## Crystals of space group R3m that contain sulfur screened by minimum direct gap

Aim: to find which of 8 crystals of space group R3m that contain sulfur has a minimum direct gap of 1.8 eV, within 0.1 eV. The minimum direct gap is calculated with PBEsol in GPAW 26.7.0, one candidate at a time. The crystal structures had been relaxed beforehand with r2SCAN. The mean atomic mass of each candidate is already known and is listed below.

```json
[
  {"candidate": "MgZnS2", "mean atomic mass (u)": 38.5},
  {"candidate": "Zn3CdSe3S", "mean atomic mass (u)": 72.2},
  {"candidate": "AgSbSeS", "mean atomic mass (u)": 85.2},
  {"candidate": "VCu3SeS3", "mean atomic mass (u)": 52.1},
  {"candidate": "GeSnSeS", "mean atomic mass (u)": 75.6},
  {"candidate": "ZnCdSeS", "mean atomic mass (u)": 72.2},
  {"candidate": "ZnBeS2", "mean atomic mass (u)": 34.6},
  {"candidate": "MgZnSeS", "mean atomic mass (u)": 50.2}
]
```

Within crystals of space group R3m that contain sulfur, the mean atomic mass and the minimum direct gap have so far tended to move in opposite directions, those with a higher mean atomic mass mostly having a smaller minimum direct gap. This informs the selection.

The first candidate is GeSnSeS, and its minimum direct gap comes out at 0.4 eV. Since the value lies below the target, MgZnSeS is chosen for its lower mean atomic mass of 50.2 u. Its result is 1.8 eV. This is the crystal that was sought, and the search ends.